To identify which of 16 crystals that contain lithium reaches a volume per atom of 12.763 Å³, within 0.600 Å³, the candidates are calculated in turn with PBEsol in the unnamed plane-wave code.

Known values of the mean atomic mass are given for all candidates in the following table.

| candidate | structure | mean atomic mass (u) |
|---|---|---|
| LiPt5 | P6/mmm | 163.72 |
| Li2HIO | Pnma | 31.56 |
| Li2SeO4 | P2_1/c | 22.41 |
| Li2PdH2 | I4/mmm | 24.46 |
| LiInSe2 | I-42d | 69.93 |
| Li6CdBr8 | Fm-3m | 52.89 |
| CsLiMoS4 | F-43m | 52.01 |
| Li2SO4 | P2_1/c | 15.71 |
| LiNbO3 | P4mm | 29.57 |
| Li3Cu | Cu3Au type | 21.09 |
| LiLaSi | P6_3/mmc | 57.98 |
| BaLiAgGeSe4 | I-4 | 80.08 |
| Li3AsO4 | Pmn2_1 | 19.97 |
| LiAl2Pd | Heusler | 41.83 |
| Li4In2CoCu | R3m | 47.48 |
| LiCuHBr | P3m1 | 37.85 |

Earlier results for crystals that contain lithium show that a higher mean atomic mass mostly goes with a larger volume per atom. This is used to guide the choice. The first candidate is Li4In2CoCu, for which a volume per atom of 14.653 Å³ is obtained. Too high a value is obtained, so the search moves to a lower mean atomic mass. For LiCuHBr, with 37.85 u, the result is 14.408 Å³. As the value is too high, LiNbO3 is calculated next, its mean atomic mass being lower at 29.57 u. The result is 12.424 Å³. The crystal sought is thus found after three runs.